To find a band gap of 0.510 eV within 0.050 eV among 10 crystals that contain cadmium, candidates are calculated one at a time with rSCAN in VASP 6.6.1. The structures had been relaxed with r2SCAN before these calculations.

Known values of mean atomic mass for the candidates are given below.

```
candidate,structure,mean atomic mass (u)
ZnCd3HgTe4Se,C222,119.3
ZnCd4HgTe6,Pm,123.4
In2CdS4,I-4,67.2
InCd2AgSe4,I-42m,95.4
Hf5Cd,P-62m,167.5
ScCdGe,P6_3mc,76.7
Zn2CdHgS4,R3m,71.5
CaCdHg6S8,P-42m,100.8
ZnCd3TeSe2S,Cm,90.0
ZnCdSe2,Pmn2_1,83.9
```

Among crystals that contain cadmium, a higher mean atomic mass has mostly gone with a smaller band gap in earlier results. The choice is guided by this.

We start with InCd2AgSe4, whose band gap comes out as 0.622 eV. The value exceeds the target, so CaCdHg6S8, with a higher mean atomic mass of 100.8 u, comes next and gives 0.536 eV. This is the crystal sought, and the search ends.